**CaF2 (fluorite): lattice parameter a against share of Ca replaced by Pb**

Question: at which share of Ca replaced by Pb does the lattice parameter a of CaF2 (fluorite) reach 5.682 Å, within 0.020 Å? We answer this with r2SCAN calculations in the unnamed code. Only the settings 0, 25, 50, 75 and 100 % are available for runs.

At 25 %, the first calculation gives 5.569 Å. The result lies below the target. A second run at 0 % should show the direction. It gives 5.439 Å.

Drawing a straight line through the last two results gives about 47 %. The next run is at 50 %, the nearest option. The result is 5.687 Å. That is close enough to 5.682 Å. We stop after three runs.